Here I looked for the strain along [111] under uniaxial stress that gives TaC (rock salt) a volume per atom of 11.180 Å³, allowing a deviation of 0.007 Å³. All runs used PBE in VASP 6.6.1. Since the calculations can only be done at -3, -2, -1 and 0 %, the question really comes down to which of these settings gets closest.

I started at 0 %, which gives 11.231 Å³.

The current result is too high, and stretching a crystal usually gives it more volume. Putting those two together, the next setting to try was -1 %. It gave 11.184 Å³.

This is close enough to the target of 11.180 Å³, and the search ends after two runs.